The task is to find the biaxial strain in its plane at which BN (single layer) has a minimum direct gap of 4.10 eV, to within 0.02 eV. Calculations with GFN1-xTB, run in tblite, are used for this. Runs can be carried out at -1, 0, +1 and +2 %, and at no other setting.

The first run, at 0 %, gives 4.21 eV.
The target is lower than this. A second run, at +2 %, is needed to see in which direction to proceed, and it gives 4.05 eV.
A straight line through the last two runs reaches the target at about +1.4 %. The nearest available setting is +1 %, which gives 4.13 eV.
Neither +1 % nor +2 % gives a result within the tolerance, although these neighbouring settings bracket the target of 4.10 eV. Of the two, +1 % is closer, with 4.13 eV. Interpolating linearly between them gives about +1.4 % for the target.